Finding the pressure at which Se (P3_221) reaches a wanted lattice parameter a

For Se (P3_221), we ask which pressure gives a lattice parameter a of 4.0592 Å, with a tolerance of 0.0100 Å, and answer it with PBE+D3(BJ) runs in Quantum ESPRESSO. Runs can be performed at 0, 2, 4 and 6 GPa, but not at any intermediate setting.

A first run at 6 GPa gives 3.7641 Å. The value we have is too low, and pressure usually shortens the lattice parameters. This places the next run at 4 GPa, which returns 3.8297 Å.

Not far enough yet. Continuing to 2 GPa gives 3.9178 Å. A linear estimate from the last two results points to about -1.2 GPa, so we run at 0 GPa and obtain 4.0573 Å. This matches the target of 4.0592 Å within the tolerance, so the search ends.